The question addressed by these r2SCAN calculations in GPAW 26.7.0 is at which biaxial strain in its plane the minimum direct gap of AlI3 (single layer) equals 2.921 eV, within a tolerance of 0.010 eV. Runs can be performed at 0, +1, +2 and +3 %, and at no settings in between.

Starting from +3 %, the first result is 2.979 eV. The opening run sat at one end of the available settings, and the value it produced was too high. The remaining candidates all lie on one side, so +2 % comes next. Its result is 2.965 eV. Moving on in the same direction, the next run at 0 % yields 2.896 eV, as the previous step was not large enough. A linear estimate from the last two results places the target near +0.7 %, so the next run is at +1 %, the closest available setting. It yields 2.947 eV. Both neighbouring settings, 0 % and +1 %, miss the tolerance, although the target of 2.921 eV lies between their results. The search therefore reports 0 % as the closest, with 2.896 eV. Interpolating linearly between the two results gives an estimate of about +0.5 %.